Finding the biaxial strain in the (110) plane that sets the strain normal to the plane of Zr2Hf2NbN5 (I4/mmm)

This search finds the biaxial strain in the (110) plane for which the strain normal to the plane of Zr2Hf2NbN5 (I4/mmm) equals 0.74 % within 0.07 %. Calculations: PBE, VASP 6.6.1. We can only run the calculations at -2, -1, +1 and +2 %.

We start at +2 %. The result is -0.73 %. The current value is too low, and a crystal that is stretched in a plane usually gets thinner across it. We therefore try +1 % and get -0.35 %. The linear estimate is about -1.9 %. We use -2 %, the nearest setting, and obtain 0.74 %. This is within the tolerance, so the search ends.